Using PET-MAD-S 1.6 in UPET, we calculated the shear modulus for one candidate at a time in order to find which of 8 crystals of space group C222 that contain tin reaches 10 GPa within 1 GPa.

Earlier calculations provide the formation energy of each candidate. These are collected in the following table.

```
candidate  formation energy (eV/atom)
AuPdSn8                       -0.0594
Si4GeSn                        0.0919
CuAgSn8                        0.1429
CuAuSn8                        0.0892
SiGeSn2                        0.3826
AuHgSn8                        0.1251
AuPtSn8                       -0.0958
CuPdSn8                       -0.0042
```

In previous work on crystals of space group C222 that contain tin, crystals with a higher formation energy were found for the most part to have a lower shear modulus. This observation informed the order in which candidates were examined.

1. For the first candidate, AuPdSn8, the calculation gave 19 GPa.
2. The result lies above the target. The next candidate, CuAuSn8, has a higher formation energy (0.0892 eV/atom) and gave 14 GPa.
3. To lower the value, a candidate with a higher formation energy was selected. AuHgSn8, with 0.1251 eV/atom, gave 10 GPa.

As the value lies within the tolerance, this is the crystal sought, found after three runs.